Searching films that contain manganese for a target maximum atomic spin moment

Task: among 13 films that contain manganese, find one with a maximum atomic spin moment of 3.1 μB, within 0.1 μB. I compute one candidate at a time, using PBEsol in GPAW. I start from the mean nearest-neighbour distances calculated earlier for each candidate.

```
candidate	crystal structure	film	mean nearest-neighbour distance (Å)
MnCdTe2(11-20)	P-3m1	6.2 Å	2.7158
MnTe2(001)	Pa-3	6.3 Å	2.5686
LiMnAs(100)	P4/nmm	9.6 Å	2.4023
TiMn2Sn(100)	Ama2	6.6 Å	2.4866
MnSe(001)	rock salt	7.9 Å	2.6011
CaMn2Ge2(100)	I4/mmm	5.9 Å	2.5170
MnGe(001)	P2_13	4.7 Å	2.3828
V2MnCo(110)	P4/mmm	4.0 Å	2.3101
Mn3AsP2(100)	–	8 Å, As at the surface	2.2962
MnAl(110)	P4/mmm	3.9 Å	2.5702
MnGa(110)	P4/mmm	5.7 Å	2.6045
MnAlAu2(110)	Heusler	6.7 Å	2.7141
MnNi2Sn(110)	Heusler	8.4 Å	2.5063
```

My choice follows earlier results for films that contain manganese, in which the maximum atomic spin moment is mostly larger where the mean nearest-neighbour distance is larger. Starting with MnCdTe2(11-20): 4.1 μB. The result is above the target, so the next pick has a smaller mean nearest-neighbour distance. That is MnSe(001), with 2.6011 Å, and it gives 4.1 μB. That is above the target. Next is TiMn2Sn(100), with a smaller mean nearest-neighbour distance of 2.4866 Å. Result: 2.5 μB. A linear estimate gives a mean nearest-neighbour distance of about 2.5295 Å. Among the remaining candidates, CaMn2Ge2(100) is closest with 2.5170 Å. It gives 2.8 μB. Linear estimate: the target lies near a mean nearest-neighbour distance of 2.5474 Å. The closest remaining candidate is MnTe2(001) (2.5686 Å), which gives 3.1 μB. That matches 3.1 μB, so the search ends here.